Which of the crystals of four elements has the wanted minimum direct gap

The task: find, among 15 crystals of four elements, a crystal whose minimum direct gap equals 2.772 eV to within 0.100 eV. PBE+U calculations in GPAW 26.7.0 handle one candidate at a time. We take the crystal structures from an earlier relaxation with PBEsol.

The table below lists the known mean atomic mass of each candidate.

```
candidate            mean atomic mass (u)
SrZnTeO (Cmcm)                      74.15
ScAlCu2O4 (P-3m1)                   32.88
KNa2ScF6 (Fm-3m)                    24.40
GaInCu2O4 (P2/m)                    46.95
AlCuW2O8 (P2)                       48.85
Mg3ZnSi2O8 (Pmc2_1)                 23.03
ScIn2Cu3O6 (C2/m)                   46.77
LaLuV2O8 (I-4m2)                    45.31
Zn2GeSnO6 (R3)                      41.81
Mg2GeSnO6 (R3)                      33.59
BaFe2SnO6 (R3)                      46.37
Li2BiSbO6 (R3)                      44.06
LiTa2AgO6 (R3)                      57.27
ZrHfTi2O8 (C222)                    41.12
Li2VBiO6 (R3)                       36.98
```

Earlier results for crystals of four elements show that those with a higher mean atomic mass mostly have a smaller minimum direct gap. We use this to guide the choice.

We start with ZrHfTi2O8, which gives 2.320 eV. The result falls short of the target. Next comes Li2VBiO6, whose mean atomic mass is lower at 36.98 u, and it yields 1.420 eV. The rule of thumb fails for Li2VBiO6: its result moves away from the target. The mean atomic mass is not all that counts, and the search continues. Since the value is too low, we choose Mg3ZnSi2O8, with a lower mean atomic mass of 23.03 u, and obtain 4.221 eV. Fitting a straight line to the last two results places the target at a mean atomic mass of about 30.25 u. ScAlCu2O4, at 32.88 u, is the closest of those left, and its result is 2.734 eV. The result satisfies the target 2.772 eV, so the search ends here. It takes four runs.